**The volume per atom of crystals that contain arsenic and a search for a chosen value**

I tried to identify which of 9 crystals that contain arsenic has a volume per atom matching 17.9 Å³ within 0.5 Å³. For this I ran PBE calculations in CP2K 2026.2, one candidate at a time.

The table below lists the mean atomic mass of each candidate, which was already known.

| candidate | structure | mean atomic mass (u) |
|---|---|---|
| Li2Pd4BiAsO8 | P4mm | 53.2 |
| In3AsP2 | Cm | 80.2 |
| AlGa2InSb2As2 | Cm | 84.3 |
| TaMo3As4 | Cmc2_1 | 96.1 |
| In4SbAs3 | P3m1 | 100.7 |
| La2Al2GaAs | Imm2 | 79.4 |
| Ga3AlAs4 | Pm-3m | 67.0 |
| In4AsN3 | P3m1 | 72.0 |
| AlIn2AsN2 | P3m1 | 59.9 |

Earlier results for crystals that contain arsenic show that those with a higher mean atomic mass mostly have a larger volume per atom. I used this to guide my choice.

My first calculation was for In4AsN3, with a result of 19.1 Å³. Since the result was above the target, I moved to a lower mean atomic mass and tried Ga3AlAs4 (67.0 u), which gave 19.5 Å³. The result of Ga3AlAs4 went against the trend I had assumed, which means the mean atomic mass does not explain everything. I continued with the remaining candidates. To bring the result down, I went to AlIn2AsN2, which has a lower mean atomic mass (59.9 u). Its result was 18.1 Å³. This crystal matches the target of 17.9 Å³ within the tolerance, which ended my search.